### Finding the pressure that gives NbB2 (P6/mmm) a desired elastic constant C13

At which pressure does the elastic constant C13 of NbB2 (P6/mmm) come to 209.6 GPa, within 1.0 GPa? We settle this by calculations with PBEsol in VASP. Calculations are available only at the following settings: 0, 2, 4, 6 and 8 GPa.

The first run, at 0 GPa, gives 196.2 GPa. The opening run was placed at the edge of the range of settings. Its result fell short of the target, which leaves only the settings on one side to explore. Moving to 4 GPa gives 209.0 GPa. The result lies within the tolerance of the target value, so no further runs are needed.